**Search over the strain along [010] under uniaxial stress for a desired volume per atom of Ge2SnTe2Se (Cm)**

The target is a volume per atom of 28.24 Å³ for Ge2SnTe2Se (Cm), to within 0.01 Å³. Runs with r2SCAN in GPAW 26.7.0 at different values of the strain along [010] under uniaxial stress are used to locate it. Only the settings -1.5, -0.75, 0, +0.75 and +1.5 % were available for the runs.

We begin at -0.75 %, which yields 28.12 Å³. With the value too low, the choice of the next setting follows from the fact that stretching a crystal usually gives it more volume. Accordingly, +0.75 % is tried next, and it yields 28.23 Å³. Since this matches the target of 28.24 Å³ within the tolerance, no further runs are needed.